Using PBEsol in GPAW, I searched for the biaxial strain in the (001) plane at which BN (zinc blende) has a volume per atom of 5.948 Å³, within 0.007 Å³. My runs can be set up at -0.5, 0, +0.5 and +1 % and nowhere else.

A first calculation at -0.5 % gives 5.809 Å³. So far the value is too low. Since stretching a crystal usually gives it more volume, I moved to 0 %, which gives 5.854 Å³. Taking the last two runs and joining them by a straight line gives about +1.04 % for the target. Running +1 %, the closest available, gives 5.944 Å³. With this result the search is finished, after three runs in total.

For reference, I give every run in the table below, in the order of calculation.

| strain (%) | volume per atom (Å³) |
|---|---|
| -0.5 | 5.809 |
| 0 | 5.854 |
| 1 | 5.944 |